Using PET-OMAD-S as run in UPET, calculations are performed for SnSe2 (single layer) at several values of the biaxial strain in its plane until its mean nearest-neighbour distance lies within 0.0030 Å of 2.7248 Å. Only the settings 0, +1.5, +3 and +6 % are available for the runs.

The first calculation, at 0 %, gives 2.7102 Å. So far the value is too low. Since stretching a crystal usually moves its atoms apart, the next setting should lie on the side that corrects this, and +3 % was chosen. It gave 2.7418 Å.

Drawing a straight line through the last two runs places the target near +1.4 %. The closest setting that can be used is +1.5 %, and there the result is 2.7258 Å. With this result the target of 2.7248 Å is met within the tolerance, and the search ends.